Which biaxial strain in the (110) plane gives ZrHfO4 (P-4m2) the strain normal to the plane we want?

I want the strain normal to the plane of ZrHfO4 (P-4m2) to come to −0.668 %, within 0.070 %, and I search for the biaxial strain in the (110) plane that achieves this with PBEsol calculations in SIESTA 5.4.2. Runs are available at -1.6, -0.8, +0.8 and +1.6 % and at no other setting.

I start at −0.8 % and get 0.339 %. The current result is too high. I use the fact that a crystal that is stretched in a plane usually gets thinner across it to choose the side, and run +0.8 %. The result is −0.343 %. The linear estimate from the last two runs is about +1.56 %. I use +1.6 %, the nearest available setting, which gives −0.675 %. This is within the tolerance of the target, so I stop here after three runs.